# La2SO2 (P-3m1): finding the right pressure for a target density

Here's the question. At what pressure does the density of La2SO2 (P-3m1) reach 6.00 g/cm³, within 0.02 g/cm³? We answer it with PET-OMat-S+D3(BJ) calculations in UPET. Runs are possible at 0, 2, 4, 6 and 8 GPa. That's the full list.

First run: 0 GPa. Result: 5.85 g/cm³. Our value is too low. Because pressure raises the density, the next step is 4 GPa. It gives 6.06 g/cm³. A linear estimate from the last two runs says about 2.9 GPa. Closest available is 2 GPa. It gives 5.96 g/cm³. We cannot meet the target of 6.00 g/cm³ with any setting. The two neighbours 2 GPa and 4 GPa bracket it. Each one misses. The closer one is 2 GPa, at 5.96 g/cm³. Straight-line interpolation gives about 2.8 GPa.